To find the strain along [110] under uniaxial stress at which BaS (rock salt) has a volume per atom of 33.70 Å³ (within 0.02 Å³), I ran a series of PW91 calculations with VASP 6.6.1. Only -1, 0, +1 and +2 % are available as settings for the runs.

The first run, at 0 %, gives 33.54 Å³.

At this point the result is too low. We know that stretching a crystal usually gives it more volume, so the search moves to +2 %, and that run gives 33.83 Å³.

A straight line through the last two runs reaches the target at about +1.1 %. The nearest available setting is +1 %, which gives 33.69 Å³.

The result is within the tolerance, which ends the search after three runs.